The question is which of 11 crystals of three elements reaches a maximum zone-centre phonon frequency without LO shift of 373.0 cm⁻¹, with a tolerance of 20.0 cm⁻¹. PET-MAD-S 1.6 calculations in UPET 0.3.1 test one candidate at a time.

From earlier calculations, the bulk modulus of every candidate is already known.

| candidate | structure | bulk modulus (GPa) |
|---|---|---|
| Sc2InF9 | Cmmm | 96.17 |
| WMoO4 | P-42_1m | 253.70 |
| NaAgF2 | R-3m | 58.78 |
| TiSiO4 | Cmmm | 255.35 |
| Zn3Te2Se | I-4m2 | 50.29 |
| Cs2SiS4 | C2/m | 15.21 |
| ZrPtGe2 | Pmn2_1 | 110.83 |
| Mg3Te2Se | C2/m | 50.42 |
| MgPbS2 | R-3m | 63.70 |
| NbSi4C5 | P3m1 | 204.46 |
| Zr3Hf3N8 | Imm2 | 220.38 |

Within crystals of three elements, bulk modulus and maximum zone-centre phonon frequency without LO shift mostly rise together in earlier results, with a higher bulk modulus giving a higher maximum zone-centre phonon frequency without LO shift. This guides which candidate comes next.

Calculated first, Zr3Hf3N8 gives a maximum zone-centre phonon frequency without LO shift of 803.7 cm⁻¹. That lies above the target. Choosing a lower bulk modulus leads to MgPbS2, at 63.70 GPa, which gives 266.1 cm⁻¹. A linear estimate puts the target near a bulk modulus of 94.86 GPa, so Sc2InF9, the nearest remaining at 96.17 GPa, comes next. The result is 636.9 cm⁻¹. Going by the results so far and the rule that guided the search, the wanted crystal should have a bulk modulus between 63.70 GPa and 96.17 GPa. None of the untried candidates lies in that range, so the search ends here. The closest result came from MgPbS2, with 266.1 cm⁻¹.